Screening of crystals that contain tin for a target minimum direct gap

Sought: a crystal, out of 10 crystals that contain tin, whose minimum direct gap is within 0.040 eV of 1.484 eV. Method: vdW-DF. Program: SIESTA. One candidate per run. The crystal structures were relaxed beforehand with PBE+D3(BJ).

Each candidate is listed with its mean atomic mass, which is already known.

<table>
<tr><th>candidate</th><th>structure</th><th>mean atomic mass (u)</th></tr>
<tr><td>TiSn2S6</td><td>P-3m1</td><td>53</td></tr>
<tr><td>CdSn5O6</td><td>Cm</td><td>67</td></tr>
<tr><td>MgSnO3</td><td>P4mm</td><td>38</td></tr>
<tr><td>MgSn5O6</td><td>Cm</td><td>59</td></tr>
<tr><td>ZnSn5O6</td><td>Cm</td><td>63</td></tr>
<tr><td>ZnSn5O6</td><td>Pmm2</td><td>63</td></tr>
<tr><td>ZrSnSeS3</td><td>P3m1</td><td>64</td></tr>
<tr><td>SnPbAs2</td><td>R3m</td><td>119</td></tr>
<tr><td>MgSn3O4</td><td>Amm2</td><td>56</td></tr>
<tr><td>SnSeS</td><td>Cm</td><td>77</td></tr>
</table>

Earlier results for crystals that contain tin show that those with a higher mean atomic mass mostly have a smaller minimum direct gap. This guides the choice of candidates.

First, CdSn5O6 is calculated, giving 1.327 eV. The result is too low. MgSn5O6, with a lower mean atomic mass of 59 u, follows and gives 1.420 eV. By a linear estimate, the target corresponds to a mean atomic mass of roughly 53 u. Of those left, TiSn2S6, at 53 u, is the closest and yields 0.581 eV. With TiSn2S6 the result moved away from the target. The dependence on mean atomic mass is only approximate, and further candidates are tried. Since the result falls short of the target, the search turns to MgSnO3, whose mean atomic mass is lower, at 38 u. Its result is 1.467 eV. This is within the tolerance of the target, so this crystal is the one sought.